The question is which of 9 crystals that contain titanium has a maximum zone-centre phonon frequency without LO shift within 20 cm⁻¹ of 394 cm⁻¹. MACE-MPA-0+D3(BJ) calculations in MACE 0.3.16 are done for one candidate at a time.

For each candidate, the mean nearest-neighbour distance is already known from earlier calculations and is shown in the table.

| candidate | structure | mean nearest-neighbour distance (Å) |
|---|---|---|
| ZrTiSn2O6 | Pmm2 | 2.018 |
| BaCaHfTiO6 | F-43m | 2.155 |
| Ti2AlCuO6 | R3 | 1.906 |
| TiMnIrGe | F-43m | 2.594 |
| ZrHfTi2S8 | Pmm2 | 2.411 |
| Ba2SrTi3O9 | Pm | 2.069 |
| TiSn2SeS5 | P3m1 | 2.537 |
| TiVO4 | P2_1/m | 1.819 |
| TiZnAs2S8 | C2 | 2.219 |

For crystals that contain titanium, earlier results indicate that the maximum zone-centre phonon frequency without LO shift is mostly lower when the mean nearest-neighbour distance is larger. This rule guided the next choice.

Starting with ZrTiSn2O6, the calculated maximum zone-centre phonon frequency without LO shift is 754 cm⁻¹. The result is too high, so a crystal with a larger mean nearest-neighbour distance is chosen next: ZrHfTi2S8, with 2.411 Å. It gives 368 cm⁻¹. The value is below the target, and TiZnAs2S8, with a smaller mean nearest-neighbour distance of 2.219 Å, is tried next. It gives 392 cm⁻¹. This crystal is therefore the one that was looked for.